We wish to determine the pressure that brings the lattice parameter b of Zn2Sn3O8 (C2/m) to 6.1036 Å, to within 0.0030 Å. The calculations are made in LAMMPS 22 Jul 2025 with rigid-ion Morse. In the present case, a calculation can be run at 0, 1.5, 3 and 4.5 GPa only.

At 0 GPa, the calculated value is 6.1382 Å. The current value is too high. From physics we expect the following: pressure usually shortens the lattice parameters. Following this, we continue with 1.5 GPa and obtain 6.1191 Å. The last two runs define a straight line, which crosses the target at approximately 2.7 GPa. At the nearest available setting, 3 GPa, we obtain 6.1017 Å. With this result the target is met within the tolerance. In total the search required three runs.